To find a crystal among 8 crystals of space group P3m1 that contain nitrogen with an elastic constant C13 of 62 GPa, within 3 GPa, the candidates were calculated one by one with PBEsol, using the unnamed plane-wave code.

Earlier calculations had provided the formation energy for every candidate. These values are given in the following table.

```
candidate  formation energy (eV/atom)
TaSiN2                         −0.834
AlGa3P2N2                      −0.310
ScAlN2                         −1.535
Ti2MoCN2                       −1.197
ScGa5N6                        −0.743
Ga3InN4                        −0.382
ScIn5N6                        −0.285
ScAl5N6                        −1.469
```

Among crystals of space group P3m1 that contain nitrogen, earlier results had shown that a higher formation energy was mostly accompanied by a lower elastic constant C13. I used this to choose the next candidate.

Starting with TaSiN2, the elastic constant C13 was found to be 170 GPa. This was too high, so a crystal with a higher formation energy was tried next: AlGa3P2N2, with a formation energy of −0.310 eV/atom. It gave 62 GPa. This crystal therefore matched the target of 62 GPa, and the search was complete after two runs.